SCAN calculations in VASP, one candidate at a time, seek a minimum direct gap of 1.6 eV (within 0.1 eV) among 12 crystals that contain selenium.

The candidates, with their known mean atomic mass:

\begin{tabular}{lrr}
\hline
candidate & structure & mean atomic mass (u) \\
\hline
Cd3Se2S & P3m1 & 88 \\
Ca3PbSe4 & Pmmm & 80 \\
Ge4SnSe5 & Cm & 80 \\
CaSe & rock salt & 60 \\
RuSe2 & Pa-3 & 86 \\
MgSe & rock salt & 52 \\
Cd2SeS & R3m & 84 \\
ZrPbSeO2 & P4/mmm & 82 \\
Mg2TeSe & R3m & 64 \\
Pb3Te2Se & P-3m1 & 159 \\
MgSe & zinc blende & 52 \\
Ca3SnSe4 & Pmmm & 69 \\
\hline
\end{tabular}

Earlier results for crystals that contain selenium show that a higher mean atomic mass mostly goes with a smaller minimum direct gap. This guides the choice among the candidates.

1. Cd3Se2S comes first and gives 1.0 eV.
2. Too low, hence a lower mean atomic mass. Ca3SnSe4, at 69 u, gives 1.6 eV.

This crystal meets the target 1.6 eV within the tolerance and ends the search after two runs.